Finding the biaxial strain in the (0001) plane that gave TiSe (NiAs type) a set volume per atom

Aim of this series: the biaxial strain in the (0001) plane giving TiSe (NiAs type) a volume per atom of 17.0 Å³ within 0.1 Å³, found from runs with SevenNet-l3i5 in SevenNet. We could run the calculations at -2.4, -1.2, 0, +1.2 and +2.4 %, and at no other settings.

A first calculation at 0 % gave 17.3 Å³.

Since the value was too high and stretching a crystal usually gives it more volume, the setting was moved to -1.2 %. That run gave 17.0 Å³. The result lay within the tolerance, so the search stopped there.